## Searching crystals of space group P4/mmm for a target longitudinal speed of sound

The question here is which of 10 crystals of space group P4/mmm has a longitudinal speed of sound of 6.86 km/s, within 0.10 km/s, with the longitudinal speed of sound calculated for one candidate at a time at the PET-OMat-S level in UPET.

For each of the candidates, the mean nearest-neighbour distance has already been calculated in earlier work, and these values are collected in the table below.

```
candidate  mean nearest-neighbour distance (Å)
CoIr                                     2.595
TaCu2Ru                                  2.595
Mn2HgPb                                  2.930
InNi2Sb                                  2.767
TiCrN2                                   2.095
MgHgTeSe                                 2.934
FePdPt2                                  2.755
NbRu                                     2.763
MnFePd2                                  2.696
ScMnS2                                   2.586
```

Since earlier results for crystals of space group P4/mmm show that those with a larger mean nearest-neighbour distance mostly have a lower longitudinal speed of sound, the mean nearest-neighbour distance of each candidate offered a guide to where its longitudinal speed of sound would lie.

CoIr is taken as the first candidate and yields 5.02 km/s. Because the last value is too low, TiCrN2 is chosen next for its smaller mean nearest-neighbour distance of 2.095 Å, yielding 8.25 km/s. Too high a result leads next to ScMnS2, whose mean nearest-neighbour distance of 2.586 Å is larger, and the calculation gives 6.09 km/s. In this case the search was unsuccessful. Its guiding rule and the data gathered indicate that the wanted crystal would have a mean nearest-neighbour distance between 2.095 Å and 2.586 Å. Because no untested candidate lies within that interval, the search stopped at this point, with ScMnS2's value of 6.09 km/s as the nearest result.